This search looks for the pressure that gives Se2C (P4_2/mnm) a volume per atom of 26.74 Å³, with a tolerance of 0.50 Å³. All runs use HSE06+D3 in VASP. The available settings are limited to 0, 1, 2 and 3 GPa.

At 0 GPa, the first result is 35.71 Å³.

So far the value was too high. The next setting, 2 GPa, lies on the side indicated by the fact that pressure lowers the volume per atom. Its result was 26.45 Å³. This meets the target of 26.74 Å³ within the tolerance, and the search stops after two runs.